**Selecting among crystals that contain sodium by volume per atom**

Among 11 crystals that contain sodium, one with a volume per atom of 29.6 Å³, within 0.9 Å³, is sought. Calculations use PBE in VASP, one candidate per run.

Known mean atomic mass for all candidates is listed below.

| candidate | structure | mean atomic mass (u) |
|---|---|---|
| Na2I | P6/mmm | 58 |
| NaTi2 | P4/nmm | 40 |
| KNaBe3 | P4mm | 18 |
| Na2Sr2Te3 | P6/mmm | 86 |
| Na2Ta2AlSi | P4mm | 77 |
| NaTaO | P6_3/mmc | 73 |
| NaMgBr3 | cubic perovskite | 57 |
| NaI | C2/c | 75 |
| Na4HF3 | Pmmm | 19 |
| Na4AlO | P-3m1 | 22 |
| Na6H5F | P4/mmm | 13 |

In earlier results for crystals that contain sodium, the mean atomic mass and the volume per atom mostly rise together. A candidate with a higher mean atomic mass is therefore expected to have a larger volume per atom.

1. Candidate one, NaTi2, yields 23.4 Å³.
2. The value is too low. Na2I, whose mean atomic mass is higher at 58 u, gives 36.2 Å³.
3. A straight line through the last two results puts the target at a mean atomic mass of about 49 u. Closest among those left is NaMgBr3 (57 u), which gives 30.0 Å³.

The target is met within the tolerance, and this crystal ends the search.